Calculations with PBE, carried out in CP2K 2026.2, were used to determine the share of In replaced by Ga at which the mean nearest-neighbour distance of In2AsP (Cm) equals 2.6201 Å within 0.0100 Å. Calculations are available only at the following settings: 0, 16.7, 66.7 and 100 %.

A first calculation at 100 % gives 2.4251 Å. A value that is too low at the outermost setting leaves only one direction open. This was the outcome of the first run, and the search continued with 16.7 %, which gave 2.5629 Å. The last step moved in the right direction but not far enough. The next run, at 0 %, gives 2.6209 Å. As the result falls within the tolerance, the search is complete. By interpolation between runs, the setting for exactly 2.6201 Å is about 0.2 %.

For reference, every run described above is collected in the table below, in chronological order.

\begin{tabular}{lr}
\hline
share replaced (\%) & mean nearest-neighbour distance (Å) \\
\hline
100 & 2.4251 \\
16.7 & 2.5629 \\
0 & 2.6209 \\
\hline
\end{tabular}